# The band gap of Ba2TiSnO6 (P4mm) as a function of biaxial strain in the (001) plane

This section locates, by PBE calculations in Quantum ESPRESSO 7.5, the biaxial strain in the (001) plane for which the band gap of Ba2TiSnO6 (P4mm) equals 2.298 eV within 0.020 eV. Calculations are available only at -2, -1, 0, +1 and +2 %.

Starting at 0 %, we obtain 2.145 eV.
A single run leaves the direction open, and the value is below the target. We therefore calculate at −2 % as well and obtain 2.371 eV.
From the last two runs, a linear estimate puts the target at about −1.4 %. The closest available setting is −1 %, which gives 2.257 eV.
The search ends unsuccessfully: −2 % and −1 % are neighbours whose results enclose 2.298 eV, yet both miss the tolerance. Interpolating linearly gives about −1.4 %. Of the two, −1 % is closer, at 2.257 eV.